At which biaxial strain in the (001) plane does the band gap of SrLuCuS3 (Cmcm) reach 1.35 eV, within 0.01 eV? Calculations with PBE in GPAW answer this. Runs are possible only at -1.5, 0, +1.5 and +3 %.

With +3 % as the starting point, the value is 1.42 eV. Too high: that was the outcome of the first run, made at the end of the available range. With the search now confined to one side, 0 % is tried next and gives 1.34 eV. The target of 1.35 eV is met within the tolerance, and the search is complete after two runs. By interpolation, the setting for exactly 1.35 eV is roughly +0.38 %.